**Finding the pressure that gives PI3 (R-3) the wanted minimum direct gap**

The task is to find out at which pressure the minimum direct gap of PI3 (R-3) equals 1.944 eV, within 0.030 eV, using calculations with LDA in Quantum ESPRESSO 7.5. Before these calculations, the crystal structures had been relaxed with a different method, r2SCAN+D3(BJ). For this question, the runs are limited to 0, 2, 4 and 8 GPa. Other settings cannot be computed here.

For a start, we try 8 GPa, which gives 1.388 eV.

Here is what we know so far: the first run used the end of the range, and its value is too low. The remaining settings all lie on one side of it. Trying 2 GPa next, we get 1.896 eV.

Since the last step helped but fell short, the next run goes further, to 0 GPa. It gives 2.032 eV.

Neither 0 GPa nor 2 GPa gets within the tolerance, even though the target of 1.944 eV lies between their results and no setting lies between them. We take 2 GPa as the closest, with 1.896 eV. For a rough idea, a straight line between the two results meets the target at about 1.3 GPa.